**Finding the pressure at which RuGeSe4 (Cmmm) reaches a target mean nearest-neighbour distance**

At which pressure does the mean nearest-neighbour distance of RuGeSe4 (Cmmm) reach 2.4651 Å, within 0.0008 Å? We answer this with PET-OMAD-S calculations in UPET. The available settings are 0, 0.5, 1 and 2 GPa. Runs at any other setting are not possible.

The first run, at 0 GPa, gives 2.4667 Å.

From physics we know that pressure usually brings the atoms closer together. The current value is too high, so we move to 0.5 GPa. The result is 2.4629 Å. The search ends without a match. The settings 0 GPa and 0.5 GPa are next to each other, and 2.4651 Å lies between their results. Both miss the tolerance. 0 GPa comes closest, at 2.4667 Å. Linear interpolation between the two gives about 0.21 GPa.